We search for the biaxial strain in the (0001) plane that brings the volume per atom of WSe2 (P6_3/mmc) to 20.708 Å³. The tolerance is 0.040 Å³. All runs use rev-vdW-DF2 in CP2K. Calculations can be done for -2.25, -1.5, -0.75 and 0 % and for no other setting.

The search begins with a run at 0 %, which gives 20.967 Å³.
The current value is too high. The next setting follows from physics, because stretching a crystal usually gives it more volume. We choose -0.75 %. It yields 20.727 Å³.
This result meets the target. The search stops after two runs.